For ZnGeAs2 (I-42d), we seek the share of As replaced by P giving a band gap of 0.592 eV, with a tolerance of 0.040 eV, from r2SCAN calculations carried out in GPAW. Calculations are available only at 0, 25, 50, 75 and 100 %.

At 75 %, the first calculation yields 1.353 eV. Since the result exceeds the target and the direction of change is not yet known, a second run follows at 100 %, yielding 1.440 eV. We reverse direction to 50 %, since the previous step led away from the target. This gives 1.195 eV. Since the last step approached the target without reaching it, we go further, to 0 %, and obtain 0.607 eV. With this, the search for 0.592 eV is complete after four runs.